**A crystal with a given change in volume per atom among point defects in crystals that contain selenium**

This section looks for a change in volume per atom of 1.02 % among 10 point defects in crystals that contain selenium, with a tolerance of 0.08 %. Calculations use PBE+D3(BJ) in VASP and are done one by one.

The table below lists the distance to the site's neighbours of each candidate from earlier calculations.

| candidate | crystal structure | defect | mean distance to neighbours (Å) |
|---|---|---|---|
| W3MoTe2Se6 | P3m1 | Cl-doped, cell of 48 atoms | 2.50 |
| PtSnSeS3 | Pm | V-doped, cell of 24 atoms | 2.43 |
| InBi3Se3S3 | Cm | Cl-doped, cell of 30 atoms | 3.14 |
| W4Se7S | P3m1 | Ta-doped, cell of 36 atoms | 2.51 |
| WSeS | P-3m1 | P-doped, cell of 24 atoms | 2.41 |
| Se | P3_121 | 11.1% Cl | 2.82 |
| Bi2Te2Se | R-3m | 14.3% Sb, −1% biaxial strain in the (0001) plane | 3.11 |
| TiSn2Se5S | Cm | Bi-doped, cell of 27 atoms | 2.83 |
| MgAl2Se2S2 | R-3m | P-doped, −2.4% biaxial strain in the (0001) plane, cell of 28 atoms | 2.32 |
| HfSn2SeS5 | P3m1 | 20% Sb | 3.04 |

In earlier results for point defects in crystals that contain selenium, distance to the site's neighbours and change in volume per atom mostly rise together. We pick candidates with this in mind.

The first candidate is HfSn2SeS5 with 20% Sb. Its change in volume per atom comes out at 3.37 %.

The value is above the target, so we pick a smaller distance to the site's neighbours. Ta-doped W4Se7S has 2.51 Å and gives 0.26 %.

This is too low. A crystal with a larger distance to the site's neighbours is next: Se with 11.1% Cl, with 2.82 Å. It gives 0.98 %.

That is within the tolerance, so this crystal is the one sought. The search took three runs.